### Which of the crystals of space group R3m has the wanted minimum direct gap

Which of 12 crystals of space group R3m has a minimum direct gap of 2.030 eV, within 0.060 eV? The minimum direct gap is calculated for one candidate at a time with PBE+D3(BJ) in CP2K. The structures were not relaxed with the method used here. They were relaxed with PBE first. The mean atomic mass of each candidate is listed below. These values are already known.

```
candidate    mean atomic mass (u)
Al3In4P7                     54.1
GaAlAs2                      61.6
AlGa3In3P7                   57.0
AlGa3P4                      45.0
Zn3Ga2O6                     39.2
GaAlSb2                      85.1
KBrO3                        33.4
Al3Ga2As2P3                  46.3
GaAlP2                       39.7
SnC                          65.4
MgZn4S5                      44.6
Al6GaAs7                     54.0
```

Among crystals of space group R3m, those with a higher mean atomic mass mostly have a smaller minimum direct gap. Earlier results show this. The search uses it.

The first candidate is Al3Ga2As2P3. Its minimum direct gap comes out at 1.187 eV. This is below the target. A candidate with a lower mean atomic mass is needed, and KBrO3 (33.4 u) is chosen. It gives 3.839 eV. A linear estimate from the last two results gives a mean atomic mass of about 42.2 u. The nearest remaining candidate is MgZn4S5, with 44.6 u. Its result is 2.107 eV. Joining the last two results with a straight line gives a target mean atomic mass of about 45.1 u. Next is AlGa3P4, the closest left at 45.0 u. It gives 1.643 eV. Nothing was found in four runs. By the search rule and the results so far, the mean atomic mass of the wanted crystal lies between 44.6 u and 45.0 u. No candidate left to try falls there. The closest was MgZn4S5's, 2.107 eV.